## Which of the crystals that contain sulfur has the wanted formation energy

This page tracks a search among 13 crystals that contain sulfur. The goal is a formation energy of −0.971 eV/atom, give or take 0.040 eV/atom. Candidates are calculated one by one with LDA in CP2K 2026.2. Earlier calculations give the volume per atom of each candidate. The table below lists them.

| candidate | volume per atom (Å³) |
|---|---|
| Pb6Te2Se3S (Pm) | 28.223 |
| Sb4Te3S3 (C2/m) | 27.928 |
| Sb2S3 (Pnma) | 22.982 |
| MgHgS2 (R3m) | 23.568 |
| Cd5TeS4 (I4/m) | 20.954 |
| ZrSnTeSeS2 (P3m1) | 24.051 |
| Zn6Te3SeS2 (P-4m2) | 23.353 |
| Sb2TeSeS (P2/m) | 26.379 |
| Mg3Cd3Se2S4 (P3m1) | 24.555 |
| Zn7Se3S4 (R3m) | 20.007 |
| MoSO (P4/nmm) | 13.160 |
| Zr2SeS3 (P3m1) | 21.629 |
| In8Te3Se3S2 (P3m1) | 29.770 |

The choice is guided by earlier results for crystals that contain sulfur. They show that a larger volume per atom mostly comes with a higher formation energy.

First up is In8Te3Se3S2, with a formation energy of −0.432 eV/atom. Above target. The next choice is Mg3Cd3Se2S4, with a smaller volume per atom of 24.555 Å³. Its result is −0.968 eV/atom. This crystal meets the target of −0.971 eV/atom within the tolerance. We stop here, after two runs.